This section looks for a bulk modulus of 63.4 GPa, within 4.0 GPa, among 11 crystals that contain aluminium. We compute the bulk modulus of each candidate separately, with PET-MAD-S 1.6+D3(BJ) in UPET 0.3.1.

The following table lists the mean nearest-neighbour distance of the candidates. All values come from earlier calculations.

```
candidate              mean nearest-neighbour distance (Å)
Al3Sb2As (P3m1)                                       2.56
Al2PN (R3m)                                           2.02
Al5SbAs3P (R3m)                                       2.44
AlGa3Bi2As2 (Cm)                                      2.52
Al4TeSe2S (R3m)                                       2.47
Al3GaBiAs3 (R3m)                                      2.48
Al3Ga3Sb3AsP2 (P31m)                                  2.45
Sc4AlGaN6 (Pmmm)                                      2.13
Al4GaAs5 (Cm)                                         2.44
Al2GaIn9Te3Se9 (P31m)                                 2.63
AlAgTeSe (I2_12_12_1)                                 2.52
```

Earlier work on crystals that contain aluminium shows a trend. A larger mean nearest-neighbour distance mostly comes with a lower bulk modulus. The next candidate is chosen with this in mind.

The search begins with Al4GaAs5, which gives a bulk modulus of 69.5 GPa.

Too high. The next candidate should have a larger mean nearest-neighbour distance. Al4TeSe2S, at 2.47 Å, gives 29.0 GPa.

Too low. The next candidate should have a smaller mean nearest-neighbour distance. Al3Ga3Sb3AsP2, at 2.45 Å, gives 65.3 GPa.

This is the crystal that was sought.